### Determination of the biaxial strain in the (0001) plane at which NbSe2 (CdI2 type) reaches a target maximum zone-centre phonon frequency without LO shift

This search determines the biaxial strain in the (0001) plane that brings the maximum zone-centre phonon frequency without LO shift of NbSe2 (CdI2 type) to 313 cm⁻¹, within 1 cm⁻¹. Calculations use rev-vdW-DF2 and are performed in CP2K. Runs are available only at the following settings: -3, -2, -1 and 0 %.

First run: setting 0 %, result 300 cm⁻¹. The initial run, at the outermost available setting, gave a value that is too low. One side of the range is left. -1 % is tried next and yields 305 cm⁻¹.

The last two results, joined by a straight line, put the target near -2.6 %. The run is made at -3 %, the closest available setting, and gives 313 cm⁻¹. This value lies within the tolerance around the target of 313 cm⁻¹, so the search stops here.